SiO2 (I-4): finding the biaxial strain in the (110) plane that gives a chosen band gap

This section determines the biaxial strain in the (110) plane at which SiO2 (I-4) attains a band gap of 5.536 eV, with a tolerance of 0.010 eV. All runs use PBE in VASP 6.6.1. The available runs are limited to -1.5, -0.75, 0, +0.75 and +1.5 %.

We begin at 0 %. The result is 5.633 eV. With the value above the target, a probe at -0.75 % follows. It returns 5.679 eV. A straight line through the last two runs reaches the target at about +1.58 %. The nearest available setting is +1.5 %, and it gives 5.529 eV. With this result the target is met within the tolerance. In total the search took three runs.